We search 12 crystals of space group Pm for a band gap of 3.488 eV, within 0.100 eV. Each candidate needs its own calculation. These use G0W0@PBE in VASP. Before these calculations, all structures were relaxed with PBE.

The table below lists the candidates with their known mean atomic mass.

| candidate | mean atomic mass (u) |
|---|---|
| BaSrTi2O6 | 42 |
| AlGa2InP4 | 51 |
| GaIn2BN4 | 46 |
| Al2GaBN4 | 24 |
| ScAl3N4 | 23 |
| MgZn3O4 | 36 |
| YScAl2N4 | 30 |
| Si5GeSn2 | 56 |
| Si5Ge3 | 45 |
| Al5GaAs5P | 51 |
| TiSi2SnO8 | 29 |
| Al3GaP2N2 | 30 |

The choice is guided by earlier results for crystals of space group Pm. In those, the mean atomic mass and the band gap mostly move in opposite directions. A higher mean atomic mass therefore points to a smaller band gap.

We begin with ScAl3N4, which gives 4.725 eV. The result is above the target. The next candidate should have a higher mean atomic mass. We take YScAl2N4, whose mean atomic mass is 30 u. It gives 3.224 eV. A straight line through the last two results puts the target at a mean atomic mass of about 29 u. Of the remaining candidates, TiSi2SnO8 comes nearest, with 29 u. It gives 3.530 eV. This crystal meets the tolerance. The search ends after three runs.